This page records a search for the strain along [11-20] under uniaxial stress that gives WMoSe2S2 (P3m1) a density of 7.55 g/cm³, within 0.01 g/cm³. All runs were made with PBE+D3(BJ) in VASP. The runs are restricted to -2, -1, 0, +1 and +2 %.

The search is started at 0 %, where 7.50 g/cm³ results. It is known that stretching a crystal usually lowers its density. With the current value too low, the search was therefore moved to −2 %, which gave 7.60 g/cm³.

Linear estimation from the last two runs points to about −1.0 %, so −1 % is used as the nearest setting. This yields 7.55 g/cm³. This result is accepted, as it falls within the tolerance of the target. The search required three runs.